Search among 13 films with (100) faces that contain antimony for an electron affinity of 3.088 eV, within 0.060 eV. Method: PBEsol in Quantum ESPRESSO 7.5, one candidate per run. Previously calculated mean nearest-neighbour distances of the candidates are as follows.

| candidate | crystal structure | film | mean nearest-neighbour distance (Å) |
|---|---|---|---|
| KCdSb(100) | P4/nmm | 7.2 Å | 3.0562 |
| AlIn2Sb3(100) | I-4m2 | 9.1 Å | 2.7385 |
| CoSbS(100) | Pmn2_1 | 3.6 Å | 2.2361 |
| Ga2In3SbAs4(100) | Imm2 | 6.4 Å | 2.5567 |
| B3Sb2As(100) | Imm2 | 3.6 Å | 2.0535 |
| Sr4Sb2O(100) | I4/mmm | 9.9 Å | 2.8135 |
| Al2InSbAs2(100) | Imm2 | 4.2 Å | 2.4832 |
| Al2BSbAs2(100) | Imm2 | 7.8 Å | 2.2268 |
| ZnSb2O6(100) | P4_2/mnm | 9.4 Å | 1.9723 |
| GaInSb2(100) | Pmn2_1 | 8.9 Å | 2.6769 |
| GaIn2SbAs2(100) | Imm2 | 8.6 Å | 2.5445 |
| IrSbTe(100) | Pca2_1 | 12.8 Å | 2.5962 |
| Ga3Sb2As(100) | I-4m2 | 8.4 Å | 2.5440 |

Earlier results for films with (100) faces that contain antimony show that those with a larger mean nearest-neighbour distance mostly have a smaller electron affinity. This guides the choice of candidates.

The first candidate is IrSbTe(100), with an electron affinity of 4.678 eV. A candidate with a larger mean nearest-neighbour distance should bring the value down. The next one is KCdSb(100), whose mean nearest-neighbour distance is 3.0562 Å, and it gives 3.119 eV. With a target of 3.088 eV, this crystal meets the criterion, and no further crystals are needed.